**Search over biaxial strain in the (0001) plane for a target density in Zr2SN2 (P-3m1)**

The target is a density of 5.59 g/cm³ for Zr2SN2 (P-3m1), with a tolerance of 0.01 g/cm³. We vary the biaxial strain in the (0001) plane and compute each setting with PBEsol in Quantum ESPRESSO. We restrict the calculations to the settings -1, 0, +1 and +2 %, since the setup admits no others.

The first run, at 0 %, gives 5.65 g/cm³.

The current value is too high. Since stretching a crystal usually lowers its density, the search moves to +1 %, which gives 5.59 g/cm³. With this result inside the tolerance around the target of 5.59 g/cm³, the search concludes after two runs.